Locating a crystal of specified heat capacity at 300 K among crystals of three elements

Which of 12 crystals of three elements has a heat capacity at 300 K of 19.8 J/(K·mol of atoms), within 0.2 J/(K·mol of atoms)? The heat capacity at 300 K is calculated for one candidate at a time with PBEsol in Quantum ESPRESSO.

The known mean atomic masses of the candidates are as follows.

```
candidate  structure  mean atomic mass (u)
La4As3P        Pm-3m                 101.4
ScAlN2          C2/m                  25.0
RbYTe2          R-3m                 107.4
Rb3KF4         Pm-3m                  46.4
ScGaN2          R-3m                  35.7
MoSiGe          I4mm                  65.6
CaPbF4        P4/mmm                  53.9
ScZrN2        P4/mmm                  41.0
KYTe2           R-3m                  95.8
Sr4SeS3        Pm-3m                  65.7
KYS2            R-3m                  48.0
CsYTe2          R-3m                 119.3
```

For crystals of three elements, earlier calculations indicate that the heat capacity at 300 K is mostly higher where the mean atomic mass is higher. The selection of candidates follows this trend.

1. The first candidate is RbYTe2, with a heat capacity at 300 K of 25.0 J/(K·mol of atoms).
2. The value lies above the target, so Rb3KF4, whose mean atomic mass of 46.4 u is lower, is calculated next, giving 25.4 J/(K·mol of atoms).
3. Contrary to the rule of thumb, Rb3KF4 lies further from the target, which shows that the mean atomic mass is not all that counts. With the result above the target, ScAlN2 follows, having a mean atomic mass of 25.0 u, which is lower. Its result is 17.6 J/(K·mol of atoms).
4. A straight line through the last two results puts the target at a mean atomic mass of about 31.0 u. Of the candidates left, ScGaN2 comes nearest (35.7 u), and it gives 19.7 J/(K·mol of atoms).

As the value meets the target of 19.8 J/(K·mol of atoms) within the tolerance, the search ends with this crystal.